Finding the pressure that gives PtWSe2S2 (C2/m) a wanted lattice parameter a

We want the lattice parameter a of PtWSe2S2 (C2/m) to come to 12.37 Å, within 0.02 Å, by changing the pressure. Calculations with rVV10 in the unnamed plane-wave code show when it does. The choice is limited to 0, 1, 2 and 3 GPa, the only settings at which runs can be made.

We start at 0 GPa and get 12.54 Å.

So far the result is too high. We know that pressure usually shortens the lattice parameters, so we move to 1 GPa and get 12.36 Å. That is close enough to the target of 12.37 Å, and we are done after two runs.